## Search over pressure for a set mean nearest-neighbour distance in FeNiAuPt (Pmmm)

For FeNiAuPt (Pmmm), the question is which pressure gives a mean nearest-neighbour distance of 2.661 Å, to within 0.003 Å. It is answered with PET-OMat-S calculations in UPET. Only the following settings can be calculated: 0, 2, 4 and 8 GPa.

Starting at 4 GPa gives 2.652 Å. The value so far is too low. Since pressure usually brings the atoms closer together, the next setting is 2 GPa, which gives 2.661 Å. This meets the target: 2.661 Å at 2 GPa, after two runs.